### Screening of sheets that contain zinc for a specified electron affinity

Which of the 9 sheets that contain zinc has an electron affinity of 3.6 eV, within 0.1 eV? To answer this, candidates were calculated one after another with r2SCAN+D3(BJ) in GPAW.

The band gap of each candidate, as obtained in earlier calculations, appears in the table below.

<table>
<tr><th>candidate</th><th>form</th><th>band gap (eV)</th></tr>
<tr><td>ZnGeCl6</td><td>2 layers</td><td>2.98</td></tr>
<tr><td>CaZnCl4</td><td>single layer</td><td>4.91</td></tr>
<tr><td>ZnI2</td><td>2 layers</td><td>3.12</td></tr>
<tr><td>ZnCdBr2Cl2</td><td>2 layers</td><td>4.00</td></tr>
<tr><td>MgZnI4</td><td>2 layers</td><td>2.48</td></tr>
<tr><td>ZnPS3</td><td>single layer</td><td>2.72</td></tr>
<tr><td>Zn3CdCl8</td><td>2 layers</td><td>4.90</td></tr>
<tr><td>ZnCdH4O4</td><td>single layer</td><td>2.87</td></tr>
<tr><td>TiZnAs2S8</td><td>2 layers</td><td>0.61</td></tr>
</table>

Among sheets that contain zinc, earlier results show that a larger band gap generally goes with a smaller electron affinity. This trend guided the choice of candidates.

The initial candidate was ZnGeCl6, whose electron affinity came out at 5.0 eV. Since the value was too high, Zn3CdCl8 was calculated next, its band gap of 4.90 eV being larger. The result was 3.3 eV. The result lies below the target. The next candidate, ZnCdBr2Cl2, has a smaller band gap (4.00 eV) and gave 3.5 eV. This crystal thus satisfies the target of 3.6 eV and concludes the search.